Target: a volume per atom of 14.8 Å³ ± 0.5 Å³. Candidates: 9 crystals of space group Amm2. Method: MACE-MPA-0, MACE, one candidate per run.

Already available for all candidates is the mean atomic mass, tabulated below.

```
candidate     mean atomic mass (u)
ZnCd3SeS3                    72.22
BaCaNb2O6                    45.92
ZrTa2NbSi8                   64.23
Ni3Cu3Sn2                    75.52
TiNiSi4                      36.48
Sr8Au5Pt3As8                119.60
Mn3Cu3Sn2                    74.11
YZrPt2                      142.57
Zr3GeO8                      39.52
```

Within crystals of space group Amm2, the mean atomic mass and the volume per atom have so far tended to rise together, those with a higher mean atomic mass mostly having a larger volume per atom. This informs the selection.

The first candidate is Zr3GeO8, and its volume per atom comes out at 11.5 Å³. Too low. Moving to a higher mean atomic mass, the search takes ZrTa2NbSi8, whose mean atomic mass is 64.23 u, and obtains 15.2 Å³. The crystal sought has thus been found, and the search is complete.